# Density of La2PdO4 (I4/mmm) as a function of pressure

The aim is to find the pressure at which La2PdO4 (I4/mmm) has a density of 7.478 g/cm³, within 0.020 g/cm³. Method: PBE in VASP. Calculations can be done at 0, 2, 4, 6 and 8 GPa and at no other setting.

The search starts at 0 GPa, with a result of 7.046 g/cm³. So far the result is too low. Because pressure raises the density, the search moves to 4 GPa, which gives 7.267 g/cm³. By a straight line through the last two points, the target lies at about 7.8 GPa. 8 GPa is the nearest setting and gives 7.467 g/cm³. Close enough to the target. Search finished after three runs.